## Searching crystals that contain carbon for a given maximum zone-centre phonon frequency without LO shift

Which of 12 crystals that contain carbon has a maximum zone-centre phonon frequency without LO shift of 592.1 cm⁻¹, within 9.0 cm⁻¹? The maximum zone-centre phonon frequency without LO shift is calculated with PBEsol in VASP 6.6.1, one candidate at a time.

The table below lists the mean nearest-neighbour distance of every candidate, taken from earlier calculations.

| candidate | mean nearest-neighbour distance (Å) |
|---|---|
| Si3C (Fmm2) | 1.921 |
| HfTaCN (P4/mmm) | 2.229 |
| Be2C (antifluorite) | 1.869 |
| BaSnCO (P3m1) | 2.226 |
| ZrHfCN (P4/mmm) | 2.289 |
| Si2GeC (Pmm2) | 2.077 |
| ZrSiC2 (P-4m2) | 1.995 |
| PbCN2 (R-3m) | 1.582 |
| Sn2PbC3 (P3m1) | 2.190 |
| Zr5C2N3 (C2/m) | 2.288 |
| SiC (rock salt) | 2.018 |
| Ge5C3 (P-43m) | 2.080 |

In crystals that contain carbon, as earlier results show, the maximum zone-centre phonon frequency without LO shift is mostly lower where the mean nearest-neighbour distance is larger. This points to which candidate to take.

First, HfTaCN is calculated. The result is 615.6 cm⁻¹. The result is above the target. We therefore turn to a crystal with a larger mean nearest-neighbour distance, namely Zr5C2N3 (2.288 Å), and obtain 587.1 cm⁻¹. This crystal meets the target of 592.1 cm⁻¹ within the tolerance, so it is the one we wanted.